For MgS (wurtzite), we look for the thickness of a film with (11-20) faces at which the electron affinity equals 2.575 eV to within 0.004 eV. Each run uses HSE06 in VASP. Only the settings 6, 10.1, 14.1 and 18.1 Å can be computed, and the search is restricted to them.

We start at 18.1 Å and obtain 2.665 eV. Run one was made at the edge of the available settings. Its value was too high, which leaves settings on one side only. Setting 14.1 Å comes next and gives 2.655 eV.

The value moved toward the target without reaching it. At 10.1 Å, further on, the result is 2.632 eV. The change was in the right direction but too small. The next run, at 6 Å, yields 2.577 eV. This is within the tolerance, so the search stops here.